**Search over biaxial strain in the (100) plane for a target volume per atom in MgZnCl4 (C2/m)**

This entry records the search for the biaxial strain in the (100) plane at which the volume per atom of MgZnCl4 (C2/m) reaches 22.663 Å³, within 0.050 Å³. Each run is a PBE+D3(BJ) calculation performed in VASP. Calculations are available only at the following settings: 0, +1.2, +2.4 and +3.6 %.

At 0 %, the initial calculation yields 21.635 Å³. So far the result is too low. It is known that stretching a crystal usually gives it more volume. The search therefore moves to +2.4 %, which yields 22.329 Å³. Linear estimation from the two latest results suggests a setting of about +3.6 %. The nearest one available, +3.6 %, returns 22.656 Å³. With 22.656 Å³ at +3.6 %, the target is reached. The search required three runs.

The following table records every run discussed here, in the sequence of execution.

```
strain (%)	volume per atom (Å³)
0	21.635
2.4	22.329
3.6	22.656
```